### Picking out one of the crystals that contain selenium with a given mean nearest-neighbour distance

Here there are 12 crystals that contain selenium, and the goal is the one whose mean nearest-neighbour distance comes to 2.35 Å, within 0.02 Å. Each candidate is calculated separately with PBEsol, using VASP 6.6.1.

For every candidate the mean atomic mass is already known, and here it is:

| candidate | structure | mean atomic mass (u) |
|---|---|---|
| In2Se3 | R-3m | 93.31 |
| Ge8Se5S3 | C2/m | 67.00 |
| MgZn2CdSe2S2 | Cm | 61.19 |
| Ge3PbSe8 | Cmmm | 88.07 |
| V2SeO2 | I4/mmm | 42.57 |
| ZnCd3SeS3 | Pm | 72.22 |
| NaInSe2 | I-42d | 73.94 |
| ZrHf3Se8 | I-42m | 104.87 |
| Bi2AsSeCl | I-4m2 | 121.46 |
| Pt2SeS | P4/mmm | 125.30 |
| Ba3WSe6 | Fm-3m | 106.97 |
| Hf3Nb2Se10 | I4/mmm | 100.73 |

For crystals that contain selenium, earlier results show that the mean atomic mass and the mean nearest-neighbour distance mostly rise together, with a higher mean atomic mass going along with a larger mean nearest-neighbour distance, and that guides the search. The first calculation is for Ba3WSe6, and the result is 2.79 Å. The result is too high, so a crystal with a lower mean atomic mass comes next: MgZn2CdSe2S2, with a mean atomic mass of 61.19 u. It gives 2.40 Å. The value lies above the target. A crystal with a lower mean atomic mass should help, so V2SeO2 (42.57 u) is next, giving 2.16 Å. Let me sum up where we are. The rule behind the search, together with the results in hand, narrows the mean atomic mass of the crystal we need to the range from 42.57 u to 61.19 u. None of the remaining untried candidates sits inside it, so the search stops here. The closest value we saw was 2.40 Å, and it belongs to MgZn2CdSe2S2.